The task was to find the biaxial strain in the (001) plane at which the mean nearest-neighbour distance of K2Se (antifluorite) reached 3.342 Å, within 0.002 Å. This was answered with calculations using PBE in SIESTA 5.4.2. Runs could be carried out only at -1.6, -0.8, 0, +0.8 and +1.6 %.

Starting at 0 %, the calculation returned 3.332 Å. The next setting followed from physics: stretching a crystal usually moves its atoms apart. As the value was too low, we ran +0.8 %, which gave 3.343 Å.

This met the requirement, and no further runs were made. From interpolation between the runs, the setting for exactly 3.342 Å was estimated at about +0.727 %.